## Electron affinity across single layers: looking for a match to the target

We looked for a crystal among 10 single layers whose electron affinity is 3.933 eV, within 0.090 eV, calculating one candidate at a time using PBE in ABINIT. For reference, here is the band gap of every candidate, taken from previous calculations.

```
candidate  band gap (eV)
GaN                  2.2
CaCdCl4              4.0
ZrPtSe4              0.8
GeI2                 2.1
BAs                  0.8
Sb2Te3               0.7
GePbO2               2.4
PbO2                 1.2
CaZnCl4              4.1
GeSnO2               2.9
```

Earlier results for single layers show that those with a larger band gap mostly have a smaller electron affinity. This guides the choice of the next candidate.

First in line is GeSnO2. Its electron affinity is 2.476 eV. That is too low, so a crystal with a smaller band gap comes next: PbO2, with a band gap of 1.2 eV. It gives 6.836 eV. Drawing a straight line through the two most recent results gives a band gap of roughly 2.3 eV. Among those left, GaN (2.2 eV) is nearest, and its result is 3.142 eV. A straight-line estimate through the last two results lands at a band gap of about 2.0 eV. Since GeI2, at 2.1 eV, is closest among the rest, it was run next and gave 3.867 eV. This crystal is the one we were looking for, so the search stops here.